**Finding a suitable Debye temperature among crystals that contain tellurium**

We ask which of 15 crystals that contain tellurium has a Debye temperature of 360.30 K, within 10.00 K. The Debye temperature is calculated with SevenNet-0 in SevenNet 0.13.0, one candidate at a time. For every candidate, the mean atomic mass is known in advance and is given in the following table.

| candidate | mean atomic mass (u) |
|---|---|
| CuPb3Te2Se2 (Pm) | 137 |
| SrSn3Te4 (Pm-3m) | 119 |
| Cd2Pb3Te2Se3 (C2/m) | 134 |
| Au2HgSiTe3S (Cm) | 130 |
| Mg2TeS (P3m1) | 52 |
| MgZnTe2 (P4/mmm) | 86 |
| MgGa2Te4 (I-4) | 96 |
| Sc2Ge2Te5 (Cm) | 97 |
| Mg2HgTe2Se (P3m1) | 97 |
| MnCuTe2 (R-3m) | 93 |
| CuAsTe2 (R-3m) | 98 |
| ScBiSb2Te3Se3 (Pm) | 112 |
| Sr2TeO5 (C2/c) | 48 |
| Zr2TeN (P4/mmm) | 81 |
| AlCuTe2 (Pmn2_1) | 86 |

Among crystals that contain tellurium, a higher mean atomic mass has mostly gone together with a lower Debye temperature in earlier results, and the search makes use of this. A first calculation on CuPb3Te2Se2 yields 145.66 K. This is too low, so a crystal with a lower mean atomic mass is chosen next: Zr2TeN, with a mean atomic mass of 81 u. It gives 364.79 K. This crystal is therefore the one being looked for, and the search stops.